Searching crystals of space group I-4 for a target formation energy

Search over 9 crystals of space group I-4 for a formation energy of -1.1156 eV/atom within 0.1000 eV/atom. Method: r2SCAN+D3(BJ) in the unnamed code, one candidate per run.

From earlier calculations, the candidates have the following mean nearest-neighbour distances.

```
candidate   mean nearest-neighbour distance (Å)
Zr2SiGeO8                                 1.780
GaAg2BS4                                  2.129
NbInS4                                    2.315
Sr2SiGeN4                                 1.977
CuAu2PS4                                  2.207
CuAg2PS4                                  2.210
BeCu2GeTe4                                2.488
ZrHfNbVO8                                 1.951
YScV2O8                                   1.813
```

The choice is guided by earlier results for crystals of space group I-4: a larger mean nearest-neighbour distance mostly means a higher formation energy.

First: ZrHfNbVO8, giving -3.2697 eV/atom. Below the target, so a larger mean nearest-neighbour distance is needed: CuAg2PS4, at 2.210 Å, gives -0.3460 eV/atom. A straight line through the last two results puts the target at a mean nearest-neighbour distance of about 2.142 Å. Nearest among those left is GaAg2BS4 (2.129 Å), which gives -0.5437 eV/atom. Too high, hence Sr2SiGeN4, with mean nearest-neighbour distance 1.977 Å, which is smaller. It gives -1.0936 eV/atom. This matches -1.1156 eV/atom within the tolerance, so this crystal is the one looked for.